The runs below seek the pressure at which Zn3AlInO6 (R3m) has a lattice parameter a of 3.242 Å, within 0.005 Å. All of them were carried out with PBEsol in VASP. Because runs are possible only at 0, 3, 6 and 9 GPa, any setting outside this list lies beyond what the data set can address.

Starting at 0 GPa, the value obtained is 3.299 Å. The value so far was too high, and since pressure usually shortens the lattice parameters, the search moved to 6 GPa, which gave 3.253 Å.

Since the last change helped but did not go far enough, the next calculation is placed at 9 GPa, beyond the previous setting. It gives 3.227 Å. Although the target of 3.242 Å lies between the results of 6 GPa and 9 GPa, which are neighbours among the available settings, neither result is within the tolerance, so no setting was found. Of the two, 6 GPa is closer, at 3.253 Å, and a straight line through both results reaches the target near 7.3 GPa.